## Finding a crystal with a wanted volume per atom among crystals of space group P-6m2

We calculate the volume per atom of 12 crystals of space group P-6m2 with PBE+D3(BJ) in GPAW, one candidate at a time, until one comes within 0.4 Å³ of 17.8 Å³. For every candidate the mean atomic mass is known in advance, as shown here.

| candidate | mean atomic mass (u) |
|---|---|
| CaCdAsCl | 66 |
| NbPS4 | 42 |
| NbGaS4 | 48 |
| TiMoTe2S2 | 77 |
| NbTeS | 84 |
| CdPbTe2 | 144 |
| ScPTe2Se2 | 82 |
| HfTi2WS8 | 60 |
| VBiAs2Cl2 | 80 |
| TaNbMo2S8 | 60 |
| TaMoN2Cl2 | 63 |
| MoSnS4 | 57 |

Previous results for crystals of space group P-6m2 show volume per atom mostly increasing with mean atomic mass, so the candidates are chosen with that in mind.

First up is HfTi2WS8. The calculation gives a volume per atom of 18.9 Å³.

Too high, so we pick a candidate with a lower mean atomic mass. MoSnS4 has 57 u and gives 19.4 Å³.

This did not go as the rule of thumb suggested: MoSnS4 took us further from the target, so there is more to it than the mean atomic mass. We need to come down, so we try NbGaS4, whose mean atomic mass of 48 u is lower. The calculation gives 18.3 Å³.

From the last two results, a linear estimate gives a mean atomic mass of about 44 u. NbPS4, at 42 u, is the closest remaining candidate, and the calculation gives 18.0 Å³.

That matches 17.8 Å³ within the tolerance, so this crystal is the one, found after four runs.